For Al2GaB3N6 (P3m1), the aim is a band gap of 3.25 eV, within 0.01 eV. The question is what shear strain between [11-20] and [1-100] gets there, and PBEsol calculations in the unnamed code answer it. The calculations can only be run at a fixed set of settings: 0, +1.5, +3 and +4.5 %.

A first calculation is made at 0 %. It returns 3.43 eV. With the first run at a limit of the range and its value too high, the remaining candidates all lie on one side. Trying +3 % next gives 3.29 eV. A straight line through the last two runs reaches the target at about +3.9 %. The nearest available setting is +4.5 %, which gives 3.22 eV. No available setting hits the target. Between the neighbouring settings +3 % and +4.5 %, the results bracket 3.25 eV without either being close enough. Of the pair, +4.5 % comes nearest, at 3.22 eV. Drawing a straight line between the two results suggests the target would be met at about +3.9 %.

Laid out in order, the runs described above look like this.

| strain (%) | band gap (eV) |
|---|---|
| 0 | 3.43 |
| 3 | 3.29 |
| 4.5 | 3.22 |